**Control of the strain along [010] under uniaxial stress to set the density of W2MoSi4Ge2 (Cm)**

We determine the strain along [010] under uniaxial stress at which the density of W2MoSi4Ge2 (Cm) reaches 9.612 g/cm³ within 0.010 g/cm³, using MACE-MPA-0 calculations in MACE. Calculations are available only at the following settings: -4.5, -3, -1.5 and 0 %.

The first setting, 0 %, yields 9.465 g/cm³. The result so far is too low. Given that stretching a crystal usually lowers its density, -1.5 % is chosen next and yields 9.537 g/cm³. Taking the last two results as linear gives about -3.1 % for the target. The nearest available setting is -3 %, with 9.606 g/cm³. This meets the target of 9.612 g/cm³ within tolerance, and the search stops.